Which of 10 films that contain arsenic reaches an electron affinity of 4.985 eV, to within 0.040 eV? Candidates are calculated in turn with PBE in GPAW. Before these calculations, the geometries were relaxed with PBEsol.

Values of the band gap, known from earlier calculations, are given for each candidate in the table below.

```
candidate,crystal structure,film,band gap (eV)
BAsO4(100),I-4,4.5 Å,2.838
GaAlAs2(010),Cm,8.0 Å,1.087
AlAs(110),zinc blende,6.0 Å,0.259
GaAs(110),zinc blende,22.0 Å,0.802
Ga3As2P(10-10),–,"10 Å, P at the surface",1.221
Al2AsP(11-20),R3m,9.9 Å,0.834
Al6Sb3AsP2(010),Cm,18.6 Å,0.415
MgSiAs2(11-20),–,"10 Å, As at the surface",0.431
AlIn2As3(11-20),P3m1,8.4 Å,1.187
CdSnAs2(110),I-42d,6.5 Å,0.276
```

Earlier results for films that contain arsenic show that those with a larger band gap mostly have a smaller electron affinity, and this guides the choice of candidates.

1. The search opens with Al6Sb3AsP2(010), at 4.161 eV.
2. The next candidate, AlAs(110), has a smaller band gap of 0.259 eV, chosen because the last result was too low. Its result is 4.957 eV.

The search therefore ends here, with this crystal as the one sought.